Which of 14 crystals of three elements has a mean nearest-neighbour distance of 2.46 Å, within 0.03 Å? We calculate the mean nearest-neighbour distance one candidate at a time with LDA in SIESTA 5.4.2. For all candidates, the mean atomic mass is available beforehand:

| candidate | mean atomic mass (u) |
|---|---|
| ZrSi4Ge5 (R3m) | 56.7 |
| CdSn3O4 (Amm2) | 66.6 |
| Zn3Te2Se (Imm2) | 88.4 |
| GaSbN2 (P3m1) | 54.9 |
| Fe2Ni3Pt3 (Pmmm) | 109.1 |
| MnIrS4 (P2_1/c) | 62.6 |
| AlCu2Ag (P-3m1) | 65.5 |
| B4P3N (Cm) | 18.8 |
| CrMoO6 (P4/mmm) | 30.5 |
| ZrHf2S6 (R-3) | 71.2 |
| SrCa3O4 (Pm-3m) | 34.0 |
| InAuSn2 (P4/mmm) | 137.3 |
| Ga3In2As5 (C2) | 81.3 |
| LiNbO3 (P4mm) | 29.6 |

Earlier results for crystals of three elements show that a higher mean atomic mass mostly goes with a larger mean nearest-neighbour distance, which guides the choice of candidates. The first candidate is Zn3Te2Se, with a mean nearest-neighbour distance of 2.51 Å. This is too high, so a crystal with a lower mean atomic mass follows: Ga3In2As5, with 81.3 u. It gives 2.48 Å. This crystal meets the target of 2.46 Å within the tolerance, so the search stops here.